## Lattice parameter b of ReSnS4 (P2/m) as a function of pressure

Calculations with rev-vdW-DF2 in VASP were used to find the pressure giving ReSnS4 (P2/m) a lattice parameter b of 3.352 Å, within 0.004 Å. Runs were possible only at the following settings: 0, 2, 4 and 6 GPa.

The first run, at 0 GPa, gave 3.383 Å. The result up to this point was too high, and pressure usually shortens the lattice parameters. The search therefore went on with 4 GPa, which gave 3.329 Å. A straight line through the last two runs reached the target at about 2.3 GPa. The nearest setting available, 2 GPa, gave 3.355 Å. The value lay within the tolerance, which ended the search.